We want to find which of 11 crystals that contain oxygen has a minimum direct gap of 4.8 eV, within 0.1 eV. We calculate the minimum direct gap for one candidate at a time with r2SCAN+D3(BJ)-ATM in the unnamed plane-wave code.

Earlier calculations supply the formation energy for all candidates, and I list them here.

```
candidate   structure  formation energy (eV/atom)
Na2LiRh3O6       C2/m                     -1.3906
CaSO4            Cmcm                     -2.4477
BaZnSO           Cmcm                     -2.1104
SiGeSn2O8       I-4m2                     -2.0312
LaSc2BiO6          R3                     -3.2155
LiPTeO6          Imma                     -1.5948
NbAlO4           Pbcn                     -3.0966
Sr2TaAlO6       Fm-3m                     -3.4182
LaBiO4           C2/c                     -2.1921
Ta2O5            Cmmm                     -3.0779
ZrHfO4           Pmmn                     -3.7713
```

To choose the next candidate, I rely on earlier results for crystals that contain oxygen: those with a higher formation energy mostly have a smaller minimum direct gap.

Our first calculation treats Na2LiRh3O6 and gives a minimum direct gap of 1.9 eV. Because the result is too low, we move to a lower formation energy and choose Ta2O5 (-3.0779 eV/atom). Its result is 3.3 eV. With the result below the target, we turn to a lower formation energy. The candidate ZrHfO4 has a formation energy of -3.7713 eV/atom and gives 4.8 eV. That is close enough to 4.8 eV, and the search ends with this crystal.